Finding a crystal with the wanted formation energy among crystals of 5 elements

This search covers 15 crystals of 5 elements. The goal is a formation energy of -2.62 eV/atom within 0.10 eV/atom, and we calculate candidates one at a time using PBEsol in VASP. The table below lists the mean nearest-neighbour distance for each candidate, taken from earlier calculations.

```
candidate                mean nearest-neighbour distance (Å)
Ga4In2Sb3AsP2 (P1)                                    2.4661
Ni8Cu2Ag2Sn3Sb (I4/mmm)                               2.5552
NdCu2BiSe2O2 (P4mm)                                   2.3857
Rb2SnI4BrCl (I4mm)                                    2.9758
BaNaSnBiO6 (F-43m)                                    2.2290
Ba4TaNbRu2O12 (I4/mmm)                                2.1463
La2YScBe4O10 (P1)                                     1.7531
Al2InBSb2As2 (Pmm2)                                   2.3892
HfSiGeSnO8 (P2)                                       1.7866
K2H4BrCl5O2 (P1)                                      1.7579
SrCaScIrO6 (F-43m)                                    2.1194
Zr2HfSi2PbO12 (C2)                                    1.7732
Al2In2Sb2PN (P3m1)                                    2.3274
AlGa4B3As4N4 (P3m1)                                   1.8462
Mg2Sc2GaInC4 (I-42m)                                  2.2240
```

Earlier results for crystals of 5 elements show that those with a larger mean nearest-neighbour distance mostly have a higher formation energy, which helps choose where to look next.

To start, we calculate Al2InBSb2As2 and get 0.04 eV/atom.

The value lies above the target, and La2YScBe4O10, whose mean nearest-neighbour distance of 1.7531 Å is smaller, is tried next. The result is -3.18 eV/atom.

A linear estimate based on the last two results gives a mean nearest-neighbour distance of roughly 1.8637 Å. Among those left, AlGa4B3As4N4 is closest at 1.8462 Å. Its result is -0.24 eV/atom.

From a straight line through the last two results, the target lies at a mean nearest-neighbour distance of about 1.7708 Å. The best match left is Zr2HfSi2PbO12, with 1.7732 Å, and it gives -2.65 eV/atom.

With that, the crystal we were after is found, after four runs.